# On the choice of thickness of a film with (110) faces that gives AlAs (zinc blende) a desired band gap

The question here is at which thickness of a film with (110) faces the band gap of AlAs (zinc blende) reaches 1.91 eV, within 0.05 eV, and calculations with PBEsol+D3(BJ) in Quantum ESPRESSO 7.5 are used to answer it. The crystal structures used here had been relaxed beforehand with r2SCAN. The search is confined to the settings 4, 8, 12.1 and 16.1 Å, since these are the only ones at which a run can be made.

A first calculation at 8 Å yields 1.12 eV. As the result is too low and one run is not enough to tell the direction, we try 4 Å next, which gives 1.94 eV. This meets the target 1.91 eV within the tolerance, which concludes the search after two runs.